The aim of this series of runs is to find the pressure at which the c-axis Drude plasma energy of Sn (I4_1/amd) reaches 8.80 eV, within 0.02 eV. Each run is a PBEsol calculation in VASP 6.6.1. Runs can be carried out at 0, 1, 2 and 3 GPa and at no other settings.

At 0 GPa, the starting point, the calculation yields 8.55 eV. The search began at one end of the settings, where the result turned out too low. Only one direction was left open after that, and the following run, at 2 GPa, gave 8.81 eV. The result falls within the tolerance around the target 8.80 eV, which ended the search after two runs. An interpolation between the runs places the setting for exactly 8.80 eV at about 1.92 GPa.